This brief records a search among 15 crystals of three elements for a mean nearest-neighbour distance of 2.0175 Å (tolerance 0.0400 Å). Each candidate is calculated in turn with the unnamed plane-wave code at the r2SCAN level.

Each candidate is listed below together with its known mean atomic mass.

```
candidate,structure,mean atomic mass (u)
LaTiPt2,Heusler,144.23
AlAgSe2,P-4m2,73.20
BaCa7Pb16,Pm,155.54
TiVSi2,Pmmm,38.74
Zn2Ge2Pb,I4/mmm,96.64
InBP2,P-4m2,46.89
Ti2GaP3,P-6m2,43.06
TiTaRu2,Heusler,107.74
CuAgSn3,P3m1,105.51
Zn3CdS4,Pmm2,54.60
MgSnN2,R3m,42.76
MgZn3F8,Immm,31.04
Zr4WSi5,R-3m,68.92
NiSnC,half-Heusler,63.14
CoIrGe2,P2_1,99.10
```

In earlier results for crystals of three elements, the mean atomic mass and the mean nearest-neighbour distance mostly rise together, so that a higher mean atomic mass tends to accompany a larger mean nearest-neighbour distance. This informs the choice of candidate. The search starts with Zn2Ge2Pb, and the result is 2.7054 Å. The last value being too high, MgZn3F8 follows, with a lower mean atomic mass of 31.04 u. It returns 2.0004 Å. This crystal therefore meets the requirement, and the search concludes after two runs.